This search asks at which strain along [110] under uniaxial stress NbP (I4_1md) reaches a volume per atom of 15.47 Å³, within 0.01 Å³. GPAW with PBEsol supplies the values. The available runs use -3, -2, -1 and 0 %, and nothing lies in between.

The first run, at 0 %, gives 15.54 Å³. So far the value is too high. We know that stretching a crystal usually gives it more volume. This points to −2 % as the next setting, and it yields 15.39 Å³.

Drawing a straight line through the last two results, we expect the target at about −0.9 %. The closest setting we can use is −1 %, which yields 15.47 Å³. With this value inside the tolerance, no further run is needed.

We now gather the runs described so far into one table, keeping the order in which they are carried out.

| strain (%) | volume per atom (Å³) |
|---|---|
| 0 | 15.54 |
| −2 | 15.39 |
| −1 | 15.47 |